The task: find one of 14 crystals that contain niobium whose mean nearest-neighbour distance is 1.9421 Å, within 0.0300 Å. We calculate candidates one by one with LDA in Quantum ESPRESSO.

The mean atomic mass of every candidate is already known. The table lists it.

| candidate | structure | mean atomic mass (u) |
|---|---|---|
| NbN | zinc blende | 53.46 |
| NbS2 | P6_3/mmc | 52.34 |
| NbCrMo2N4 | P-3m1 | 49.10 |
| CsNbO3 | cubic perovskite | 54.76 |
| TaNb3C2N2 | Cm | 63.96 |
| Nb2W2Mo | I4/mmm | 129.89 |
| Zr2Nb3N5 | R-3m | 53.12 |
| K2Li8TaNbO10 | P1 | 25.80 |
| Nb4CN3 | Amm2 | 53.21 |
| Ti5NbN6 | P-3m1 | 34.69 |
| LiNbO3 | R3c | 29.57 |
| TaNb | Cmmm | 136.93 |
| NbS2 | R-3m | 52.34 |
| NbS | I4_1md | 62.48 |

Earlier data on crystals that contain niobium show a trend. Those with a higher mean atomic mass mostly also have a larger mean nearest-neighbour distance. We let this trend guide the search. We start with Nb4CN3. The result is 2.2033 Å. The result lies above the target. The next candidate needs a lower mean atomic mass. We take K2Li8TaNbO10 (25.80 u) and get 1.9530 Å. That matches the target of 1.9421 Å, and we stop here after two runs.